The aim is to locate the biaxial strain in the (001) plane for which WSnO5 (Pm) has a mean nearest-neighbour distance of 1.9249 Å, accurate to 0.0005 Å, and UPET calculations at the PET-OMat-S level serve this purpose. Calculations are available only at -1, -0.5, 0, +0.5 and +1 %, so the answer has to be drawn from these settings.

The first run, at +0.5 %, gives 1.9306 Å.

The result so far was too high, and since stretching a crystal usually moves its atoms apart, the next run used −0.5 %, which gave 1.9251 Å. Since this meets the target of 1.9249 Å within the tolerance, the search ended here, having required two runs in all.